Our question: at what strain along [010] under uniaxial stress does the minimum direct gap of SiGeN2O (P2_1) reach 3.54 eV, within 0.01 eV? We answer it with PBE calculations in VASP. We can only run the calculation at a fixed set of settings. These are -2, -1, 0, +1 and +2 %.

We start at 0 %. The result is 3.48 eV. Too low. We need a second point to see which way the value moves. At -1 % it is 3.54 eV. That meets the tolerance. No further runs are needed.